The task is to find the biaxial strain in the (001) plane at which YTaO4 (P2/c) has an effective hole mass of 1.88 mₑ, within 0.01 mₑ, using PBE in VASP. Calculations are available only at the following settings: -2.4, -1.6, -0.8 and 0 %.

At 0 %, the first run yields 2.10 mₑ.

A value that is too high at an extreme setting leaves one direction open. The search moves to −0.8 %, which gives 1.98 mₑ.

A straight line through the two latest runs gives about −1.47 %. Rounded to the nearest setting, −1.6 %, the run yields 1.88 mₑ.

The result meets the target of 1.88 mₑ within the tolerance, so no further run is needed. The search took three runs.